We calculate the density of AlNi3 (Cu3Au type) with PBEsol in the unnamed code at several values of the biaxial strain in the (001) plane, and stop when it reaches 7.86 g/cm³ within 0.01 g/cm³. We restrict the search to -2, -1, 0, +1 and +2 %, since the setup allows runs at these settings only.

The first result is 7.74 g/cm³, at 0 %.
The last run leaves the value too low. It is known that stretching a crystal usually lowers its density. Accordingly, the next run takes -1 %, giving 7.80 g/cm³.
A straight line through the last two runs reaches the target at about -2.0 %. The nearest available setting is -2 %, and it gives 7.86 g/cm³.
This is within the tolerance, so the search ends.

All runs so far appear in the following table in the order in which they were made.

```
strain (%)  density (g/cm³)
0                      7.74
-1                     7.80
-2                     7.86
```